At which strain along [010] under uniaxial stress does Si3Ge2 (C2/m) attain a band gap of 0.45 eV within 0.02 eV? I address this question with PBE in the unnamed code. The settings available to me were -3, -2, -1 and 0 %, and I have no results in between.

A first calculation at 0 % results in 0.52 eV. My first result, obtained at one limit of the settings, exceeded the target. With only one direction left to explore, I ran -2 % next and obtained 0.31 eV. Following a straight line through the last two runs, the target should lie near -0.7 %. The nearest available setting, -1 %, gives 0.44 eV. The result agrees with 0.45 eV within the tolerance, which concluded the search. In total I made three runs.